For Ni (fcc), the aim is a uniaxial stress of 4.5 GPa, within 0.5 GPa, and the quantity to be varied is the strain along [111] under uniaxial stress. The calculations were carried out at the MEAM level in LAMMPS. Calculations are, however, available only at -1.5, -0.75, +0.75 and +1.5 %, so the answer must be drawn from these settings alone.

A first calculation at -1.5 % produces -4.9 GPa. Because more stretching needs more tensile stress, a value that is too low indicates which side of the range to explore. The next run, at +0.75 %, yields 2.4 GPa.

Drawing a straight line through the two most recent results, one expects the target at roughly +1.40 %. At +1.5 %, the nearest available setting, the value is 4.7 GPa. This falls within the tolerance, and the search concludes after three runs.